The aim is to find which of 15 crystals that contain tantalum has a transverse speed of sound of 1.71 km/s, to within 0.10 km/s. The transverse speed of sound is calculated with PBE in the unnamed code, one candidate at a time.

For each candidate, the volume per atom is already known from previous calculations and is tabulated below.

| candidate | structure | volume per atom (Å³) |
|---|---|---|
| TaInO3 | R32 | 15.3 |
| TaNbN2 | Pc | 10.9 |
| Ta3NbP4 | C2 | 15.9 |
| TaAgO3 | Fd-3m | 14.6 |
| Ta4As3P | C2 | 17.2 |
| TaV2 | cubic Laves | 15.1 |
| TaRuSb | half-Heusler | 19.7 |
| TaVN2 | Imm2 | 9.9 |
| Lu2TaNbO8 | P2 | 12.2 |
| TaMo3 | Fm-3m | 16.3 |
| TaRuO4 | Cmmm | 11.5 |
| TaW3Si8 | I4/mmm | 13.9 |
| TaAlCo2 | P4/mmm | 12.9 |
| K2TaBiO6 | P4/mmm | 14.1 |
| TaAgS3 | R3c | 20.7 |

Among crystals that contain tantalum, a larger volume per atom has mostly gone with a lower transverse speed of sound in earlier results, and the choice of candidates is guided by this.

The first calculation, for K2TaBiO6, yields 3.70 km/s. The result is above the target, which points to a crystal with a larger volume per atom. TaRuSb, whose volume per atom is 19.7 Å³, gives 2.49 km/s. The value is too high. A crystal with a larger volume per atom is taken next, TaAgS3 (20.7 Å³), and gives 1.72 km/s. This crystal matches the target within the tolerance and is the one sought.